We have 14 crystals that contain gallium. We want one with a band gap of 0.96 eV, give or take 0.06 eV. Each candidate is calculated separately with r2SCAN+D3(BJ) in GPAW.

We already know the formation energy for every candidate from earlier calculations. Here they are.

| candidate | structure | formation energy (eV/atom) |
|---|---|---|
| GaIn3Se2S2 | P3m1 | -0.711 |
| GaInS2 | P6_3mc | -0.769 |
| GaAgTeSe | R3m | -0.051 |
| GaSe | P-6m2 | -0.688 |
| GaCuCl4 | P2/m | -1.042 |
| GaSb3Te2Se2S2 | Cm | -0.277 |
| Ga2TeSe | Pm | -0.543 |
| Ga3InTe2SeS | Cm | -0.506 |
| Ga8Te2Se3S3 | Cm | -0.642 |
| GaIn2Se3 | P1 | -0.669 |
| Ga6Se5S | Cm | -0.709 |
| Ga8Te4Se3S | P3m1 | -0.533 |
| Na2Ga2TeSe3 | P3m1 | -0.246 |
| GaInSeS | P6_3mc | -0.719 |

The formation energy is a good guide here. For crystals that contain gallium, earlier results show that a higher formation energy mostly means a smaller band gap. We choose candidates with this in mind.

Our first choice is GaSb3Te2Se2S2. For it we obtain 0.53 eV. This falls short of the target. Next we look for a lower formation energy. We take Ga3InTe2SeS, whose formation energy is -0.506 eV/atom. It yields 0.67 eV. A straight line through the last two results puts the target at a formation energy of about -0.980 eV/atom. Of the remaining candidates, GaCuCl4 comes nearest (-1.042 eV/atom), and it gives 0.98 eV. Here we have found the crystal we were looking for. No more candidates need checking.